### Crystals of space group I-4m2: picking a crystal by its effective hole mass

We search 16 crystals of space group I-4m2 for an effective hole mass of 1.4 mₑ within 0.1 mₑ, computing one candidate at a time with PBEsol in VASP. We start from known values. The next table gives the band gap of each candidate from earlier work.

| candidate | band gap (eV) |
|---|---|
| YScP2O8 | 4.349 |
| AlGa2AsP2 | 1.337 |
| HfTi2GeO8 | 1.758 |
| BaLiGaP2 | 0.351 |
| YSc2Ga4InN8 | 1.456 |
| MgCd4Te5 | 0.934 |
| Al2GaAs2P | 1.287 |
| LaTa2AgO7 | 1.148 |
| YTaGe2O8 | 3.651 |
| VInSi2O8 | 1.133 |
| TiBN2Cl | 1.301 |
| AlIn2SbP2 | 0.386 |
| Al2InSb2As | 0.344 |
| Cd5TeSe2S2 | 0.417 |
| GaIn2AsP2 | 0.382 |
| Sc2AlInN4 | 1.341 |

The choice follows a trend from earlier results for crystals of space group I-4m2. Where the band gap is larger, the effective hole mass is mostly larger as well.

You start with MgCd4Te5, which gives 0.2 mₑ. Too low, so you choose HfTi2GeO8, whose band gap is larger at 1.758 eV. The calculation gives 1.8 mₑ. A straight line through the two latest results reaches the target at a band gap of about 1.552 eV. The best match left is YSc2Ga4InN8 (1.456 eV), and it yields 1.5 mₑ. That matches the target of 1.4 mₑ, and the search ends after three runs.